At which biaxial strain in the plane normal to [001] does the shortest interatomic distance of Zr2PbC (P6_3/mmc) reach 2.306 Å, within 0.002 Å? Calculations with PBEsol in the unnamed code are used to answer this. Calculations are available at -0.35, 0, +0.91 and +2.52 % and at no other settings.

A first calculation is made at 0 % and returns 2.296 Å. With the current result too low, the next step follows from the fact that stretching a crystal usually moves its atoms apart. That step is +0.91 %, and its value is 2.305 Å. With this result inside the tolerance, the search stops here, having taken two runs.